**Finding the share of Sc replaced by Zr that gives Sc2BC2 (I4/mmm) the wanted lattice parameter a**

The target was a lattice parameter a of 4.6793 Å for Sc2BC2 (I4/mmm), with a tolerance of 0.0008 Å, and the setting to find was the share of Sc replaced by Zr. All runs used PET-OMAD-S in UPET. I was limited to runs at 0, 25, 50, 75 and 100 %, so no intermediate settings were tried.

I started at 25 %, which gave 4.6642 Å.

Too low, and one point was not enough to know the direction. A second run at 0 % gave 4.6638 Å.

The result moved the wrong way, so the next setting was 50 %, on the opposite side. It gave 4.6676 Å.

Still not far enough, though the direction was right, so I continued to 100 %. That gave 4.6790 Å.

Since that was close enough to 4.6793 Å, no further runs were needed.